## Search among crystals of space group Pmmn for a given formation energy

Target formation energy: -0.9036 eV/atom, within 0.1000 eV/atom. Candidates: 16 crystals of space group Pmmn. Calculated one by one, SevenNet-0, SevenNet. Mean nearest-neighbour distance of the candidates, from earlier calculations:

\begin{tabular}{lr}
\hline
candidate & mean nearest-neighbour distance (Å) \\
\hline
Hf2GeSnO8 & 2.00 \\
TaNi3 & 2.53 \\
Ti2CN & 2.13 \\
HfTiN2 & 2.17 \\
Ca2Mg2OF6 & 2.10 \\
AlCu3 & 2.58 \\
MgSnO2 & 2.13 \\
ScInN2 & 2.27 \\
NiPd2Sn & 2.77 \\
BaSrO4 & 1.89 \\
NiAg2Sn & 2.75 \\
ZrHfO4 & 2.08 \\
PtRu5 & 2.62 \\
Ta2O5 & 1.94 \\
Nb2O5 & 1.88 \\
Cu3Sn & 2.64 \\
\hline
\end{tabular}

For crystals of space group Pmmn, a larger mean nearest-neighbour distance mostly goes with a higher formation energy. That is from earlier results. We use it to pick the next candidate.

1. First candidate: ZrHfO4. Formation energy: -3.4330 eV/atom.
2. Under target, so larger mean nearest-neighbour distance next. Candidate NiPd2Sn, mean nearest-neighbour distance 2.77 Å. Result: -0.3822 eV/atom.
3. Linear estimate for mean nearest-neighbour distance: 2.65 Å. Cu3Sn is closest among those left, with 2.64 Å. Value -0.0034 eV/atom.
4. Cu3Sn does not follow the rule. Other factors besides mean nearest-neighbour distance matter. Going on. Over target, so smaller mean nearest-neighbour distance next. Candidate TaNi3, mean nearest-neighbour distance 2.53 Å. Result: -0.3759 eV/atom.
5. Linear estimate: mean nearest-neighbour distance near 2.37 Å. Nearest remaining candidate is ScInN2, at 2.27 Å. Got -0.8357 eV/atom.

This is the crystal we were looking for. The search ends.